**Finding the share of Pd replaced by Pt that gives ScPdSb (half-Heusler) the wanted transverse speed of sound**

At what share of Pd replaced by Pt does the transverse speed of sound of ScPdSb (half-Heusler) come to 2.55 km/s (within 0.01 km/s)? To find out, we ran PBEsol calculations in the unnamed code. Runs can only be done at the following settings: 0, 25, 50, 75 and 100 %.

At 0 %, the first calculation gives 2.65 km/s. The first run already used the setting at one end of the range, and the result came out too high. That leaves only the settings on one side, so the next run uses 25 %, which gives 2.60 km/s. A linear estimate from the last two runs gives about 50 %. The nearest setting we can use is 50 %, and it gives 2.55 km/s. That lands within the tolerance, so we are done after three runs.